Search over strain along [110] under uniaxial stress for a target band gap in C (diamond)

This search looks for the strain along [110] under uniaxial stress that brings the band gap of C (diamond) to 5.21 eV within 0.01 eV. All runs use HSE12s in VASP 6.6.1. Runs are possible at -2.4, -1.6, -0.8 and 0 % only, so the answer has to be one of these settings.

With the setting at 0 %, the first result is 5.43 eV. With the first setting already at the limit of the range and its result too high, every remaining candidate lies on one side. Next in line is -1.6 %, with a result of 5.29 eV.

From a linear estimate through the last two runs, the target lies near -2.51 %, so the next run is at -2.4 %, the closest setting available. It gives 5.21 eV. That result lies close enough to 5.21 eV, so no further run is needed.

Below, the runs are collected in the order in which they were performed.

| strain (%) | band gap (eV) |
|---|---|
| 0 | 5.43 |
| -1.6 | 5.29 |
| -2.4 | 5.21 |